Target: a band gap of 1.74 eV within 0.10 eV, among 14 crystals of space group Amm2 that contain sulfur. Each candidate is calculated in turn with HSE06 in VASP 6.6.1. All calculations use structures relaxed earlier with PBE.

The mean atomic mass of each candidate is already known:

```
candidate     mean atomic mass (u)
Li3PSeS3                     28.37
Zn3CdSeS3                    60.46
Zr3TiS8                      48.17
Mg3CdSeS3                    45.06
Cd4SeS3                      78.10
Ga2In6Te7S                  109.60
Al2In6Te7S                  104.26
KNaAu2S2                     86.69
CaTi2PbSO5                   45.51
KLiAu2S2                     84.02
Cd3CoSe2S2                   77.28
Ga4Tl4TeSe6S                108.12
Cd3CoS4                      65.55
CdHg3SeS3                   111.17
```

The choice is guided by earlier results for crystals of space group Amm2 that contain sulfur: where the mean atomic mass is higher, the band gap is mostly smaller.

1. The first candidate is CaTi2PbSO5, with a band gap of 2.92 eV.
2. This is too high, so a crystal with a higher mean atomic mass comes next: Cd3CoSe2S2, with 77.28 u. It gives 1.86 eV.
3. The last two results, joined by a straight line, reach the target at a mean atomic mass of about 80.88 u. Of the remaining crystals, Cd4SeS3 with 78.10 u is closest. It gives 1.79 eV.

The result is within the tolerance, and this crystal is the one sought.